This section looks for the shear strain between [1-100] and [11-20] that gives PtSe2 (CdI2 type) a Fermi velocity of 3.60 ×10⁵ m/s, allowing a tolerance of 0.01 ×10⁵ m/s. The calculations were carried out with r2SCAN+D3(BJ) in VASP. Only a fixed set of settings was available for the calculations, namely 0, +1.8, +3.6 and +5.4 %, so the answer has to be one of these.

The first run, at 0 %, gives 3.43 ×10⁵ m/s. The first run used the setting at one end of the available range, and the value it gave was too low. This meant that only the settings on one side of it were left to try, so the next run used +3.6 %, which gave 3.51 ×10⁵ m/s. Since the last step did not go far enough, the next run was at +5.4 %, further on. The result is 3.60 ×10⁵ m/s. This is within the tolerance, so the search ended here.